The aim is to find the pressure at which the mean nearest-neighbour distance of TaCuAg2Te4 (P-42m) comes to 2.6150 Å, within 0.0030 Å, using r2SCAN calculations in the unnamed code. The accessible settings are limited to 0, 1.5, 3 and 6 GPa, and no intermediate values can be run.

A first run at 0 GPa yields 2.6368 Å. Because pressure usually brings the atoms closer together, a value that is too high indicates which side to search next. The choice is 3 GPa, giving 2.5962 Å. From a linear estimate through the last two runs, the target lies near 1.6 GPa. The run at 1.5 GPa, the closest available, gives 2.6136 Å. The search is complete, since this value is within the tolerance.